Goal: a minimum direct gap of 1.33 eV for ZnO (zinc blende), within 0.02 eV, by choosing the thickness of a film with (110) faces. Method: PBE, run in VASP. Only the settings 4.9, 6.5, 8.2 and 9.8 Å are open to us.

The starting point is 8.2 Å. There the value is 1.23 eV. This value is too low. One run does not show which way to go. So a second run is made at 4.9 Å, and it gives 1.49 eV. The target is bracketed by 4.9 Å and 8.2 Å. A run at 6.5 Å, inside that range, gives 1.34 eV. This meets the target within the tolerance. The search took three runs.